## Finding the biaxial strain in the (110) plane that gives KLaZrSnO6 (I-4) a target band gap

For KLaZrSnO6 (I-4), we seek the biaxial strain in the (110) plane at which the band gap equals 3.3 eV within 0.1 eV, using LDA calculations in CP2K 2026.2. These calculations start from structures that had already been relaxed with r2SCAN. For reference, the available settings are -2, -1, 0, +1 and +2 %, and no others.

At 0 %, the first calculation yields 3.6 eV. With the value too high and only one point so far, we add a run at −1 %, which gives 3.7 eV. A linear estimate based on the two most recent runs points to about +3.0 %. Running at the nearest setting, +2 %, gives 3.3 eV. This falls within the tolerance, so the search is complete.